In this example, the question is which of 12 crystals of space group P3m1 has a minimum direct gap of 0.49 eV, within 0.10 eV. We calculate the minimum direct gap for one candidate at a time, using MVS in VASP. These calculations start from structures that had already been relaxed with r2SCAN. The following table shows the mean atomic mass of each candidate, known in advance.

<table>
<tr><th>candidate</th><th>mean atomic mass (u)</th></tr>
<tr><td>Al2GaAsP2</td><td>43.4</td></tr>
<tr><td>Hg3Se2S</td><td>132.0</td></tr>
<tr><td>Al2InAsP2</td><td>50.9</td></tr>
<tr><td>AlAgS2</td><td>49.7</td></tr>
<tr><td>Al2BAsP2</td><td>33.6</td></tr>
<tr><td>Ga3SbP2</td><td>65.5</td></tr>
<tr><td>Mg2SeS</td><td>39.9</td></tr>
<tr><td>Zn3Se2S</td><td>64.4</td></tr>
<tr><td>Cd3Se2S</td><td>87.9</td></tr>
<tr><td>Cd4Te2SeS</td><td>102.0</td></tr>
<tr><td>Zn4Te2SeS</td><td>78.5</td></tr>
<tr><td>Hg4Te2SeS</td><td>146.1</td></tr>
</table>

Here a trend helps: among crystals of space group P3m1, a higher mean atomic mass mostly goes with a smaller minimum direct gap, according to earlier results. This guides which candidate to try next.

Starting with Cd4Te2SeS, the calculation yields 1.38 eV.

The value lies above the target. A crystal with a higher mean atomic mass is therefore next: Hg3Se2S, whose mean atomic mass is 132.0 u. It gives 0.47 eV.

That value is close enough to the target of 0.49 eV, and this crystal is the one the search was after. It took two runs.